For BP (wurtzite), the share of P replaced by As giving a lattice parameter c of 5.3973 Å within 0.0100 Å is located by calculations with r2SCAN in the unnamed code. Runs can be performed at 0, 25, 50, 75 and 100 %, and at no other setting.

A first calculation at 25 % gives 5.3659 Å.

The result falls short of the target. To establish the direction, a second run is made at 0 %. It gives 5.2956 Å.

Since the result moved away from the target, the next setting, 75 %, lies on the other side. It gives 5.5057 Å.

The runs at 25 % and 75 % enclose the target, so the next run is placed at 50 %, yielding 5.4348 Å.

Neither 25 % nor 50 % gives a result within the tolerance of the target value, although the target of 5.3973 Å lies between their results and no setting lies between them. The best available result is 5.3659 Å, at 25 %. By linear interpolation, the target would be reached near 36 %.